Finding the pressure that gives MnPtSn (half-Heusler) a target lattice parameter a

The goal is the pressure that brings the lattice parameter a of MnPtSn (half-Heusler) to 6.117 Å, within 0.008 Å. We calculate with PBEsol in the unnamed plane-wave code. The data set contains runs at 0, 3, 6 and 12 GPa only.

A first run at 6 GPa returns 6.027 Å. Because the value is too low and pressure usually shortens the lattice parameters, the search chooses 0 GPa next. That run returns 6.119 Å. This value falls within the tolerance of the target, so the search ends here after two runs.